Which of the 14 crystals that contain nitrogen has a band gap of 1.652 eV? A result within 0.200 eV is accepted, and the band gap is obtained for each candidate separately from LDA calculations in GPAW 26.7.0. Prior to these calculations, each crystal structure was relaxed with HSE06. Below, each candidate is listed together with its known mean atomic mass.

| candidate | structure | mean atomic mass (u) |
|---|---|---|
| SiN2 | Pa-3 | 19 |
| AgCSN | R3m | 41 |
| Li2SeC2SN2 | Pm | 22 |
| LuMgNO | P4/mmm | 57 |
| Sc5GaN6 | C2/m | 32 |
| GaN | wurtzite | 42 |
| MgScNO | P4/mmm | 25 |
| Ca3ZrHf2N6 | C2/m | 54 |
| CuCSN | P6_3mc | 30 |
| CuCSN | R3m | 30 |
| Ga3AsN2 | Cmc2_1 | 52 |
| SrNbNO2 | P4mm | 45 |
| BaNbNO2 | P4mm | 55 |
| SiC2N4 | Pn-3m | 15 |

Among crystals that contain nitrogen, a higher mean atomic mass has mostly been found to go with a smaller band gap. The choice of candidates is guided accordingly.

The first candidate is BaNbNO2, and its band gap is found to be 1.397 eV.

This is too low, so a crystal with a lower mean atomic mass is taken next: Ga3AsN2, whose mean atomic mass is 52 u. It gives 1.319 eV.

The result for Ga3AsN2 has moved away from the target, contrary to the rule of thumb, so the mean atomic mass is evidently not all that matters. The search is nevertheless continued. A value below the target calls for a crystal with a lower mean atomic mass. The choice falls on SrNbNO2 (45 u), which yields 1.580 eV.

This crystal meets the target within the tolerance, and no further candidates are examined after three runs.